### Volume per atom screening of crystals of space group Cmcm

Goal: pick, from 9 crystals of space group Cmcm, a crystal with a volume per atom of 40.9 Å³ within 0.8 Å³. The volume per atom comes from PBE runs in VASP, one candidate at a time. The mean atomic mass is known beforehand for each candidate:

| candidate | mean atomic mass (u) |
|---|---|
| TaAgO3 | 67 |
| Cs2NiBi2 | 148 |
| RbTbNiS3 | 67 |
| Y5GaNi5 | 73 |
| Sc3Ni2Si2Ge | 48 |
| Ge3Pb | 106 |
| Mn2B2C | 29 |
| DyCr2BP | 62 |
| CoRuH3 | 33 |

Among crystals of space group Cmcm, those with a higher mean atomic mass mostly have a larger volume per atom, according to earlier results. We use this to choose the next candidate.

First, Mn2B2C yields 8.0 Å³. The value undershoots, so we select Cs2NiBi2, whose mean atomic mass of 148 u is higher. This gives 41.0 Å³. This crystal fits the target of 40.9 Å³, and the search stops here.